Selecting among crystals that contain titanium by formation energy

We search 9 crystals that contain titanium for a formation energy of 0.0975 eV/atom, allowing 0.0200 eV/atom. One candidate at a time is calculated with r2SCAN+SOC in the unnamed code. Earlier calculations give the volume per atom of each candidate:

| candidate | structure | volume per atom (Å³) |
|---|---|---|
| Ti3Ru2W | P4/mmm | 14.902 |
| Ti2Nb | Cmcm | 17.573 |
| TiNb2WC4 | P3m1 | 12.732 |
| TiAl4Mo | Amm2 | 15.279 |
| Ti3NbC4 | P-43m | 13.360 |
| ZrTi2C3 | Immm | 11.168 |
| TiV2C | Cmcm | 11.452 |
| Ti3SnC4 | P-43m | 13.833 |
| Ti3Zn2W | P4/mmm | 15.621 |

Earlier results for crystals that contain titanium show that those with a larger volume per atom mostly have a higher formation energy. This guides the choice of the next candidate.

Starting with ZrTi2C3, the formation energy comes out as -0.9786 eV/atom. The value falls short of the target. A crystal with a larger volume per atom is next, Ti2Nb with 17.573 Å³, and it gives 0.0861 eV/atom. Its value matches the target of 0.0975 eV/atom within the tolerance, so this is the crystal we were looking for.